**Selection by band gap among crystals of space group I-42m**

Among 13 crystals of space group I-42m, one with a band gap of 0.495 eV, within 0.100 eV, is sought. The band gap is calculated for one candidate at a time at the PBEsol level with GPAW.

The mean atomic mass of each candidate, known beforehand, is listed below.

<table>
<tr><th>candidate</th><th>mean atomic mass (u)</th></tr>
<tr><td>MgAl2Se4</td><td>56.3</td></tr>
<tr><td>TiZnCu2S4</td><td>46.1</td></tr>
<tr><td>KLaTi2O6</td><td>37.0</td></tr>
<tr><td>ZrTi3O8</td><td>30.2</td></tr>
<tr><td>TaW14Mo</td><td>178.2</td></tr>
<tr><td>ZnAu2GeS4</td><td>82.5</td></tr>
<tr><td>NbCu3Se4</td><td>74.9</td></tr>
<tr><td>LiMg2AlSe4</td><td>49.8</td></tr>
<tr><td>Cu2ZnSnSe4</td><td>78.4</td></tr>
<tr><td>CoCu2SnSe4</td><td>77.6</td></tr>
<tr><td>Ga2CdGeAs4</td><td>78.0</td></tr>
<tr><td>LiAg2PS4</td><td>47.7</td></tr>
<tr><td>ZnIn2Se4</td><td>87.3</td></tr>
</table>

Candidates are selected on the basis that, for crystals of space group I-42m, earlier results mostly link a higher mean atomic mass with a smaller band gap.

A value of 0.000 eV is obtained for CoCu2SnSe4, the first candidate. The value falls short of the target, so a candidate with a lower mean atomic mass is chosen. For MgAl2Se4 (56.3 u), 2.003 eV is obtained. A straight line through the last two results places the target at a mean atomic mass of about 72.3 u. Of the remaining candidates, NbCu3Se4 (74.9 u) lies closest and gives 0.151 eV. The wanted crystal could not be located among the candidates examined. It is inferred from the results and the governing rule that its mean atomic mass lies between 56.3 u and 74.9 u, a range in which no untried candidate is found. Across the three runs performed, the closest value, 0.151 eV, was computed for NbCu3Se4.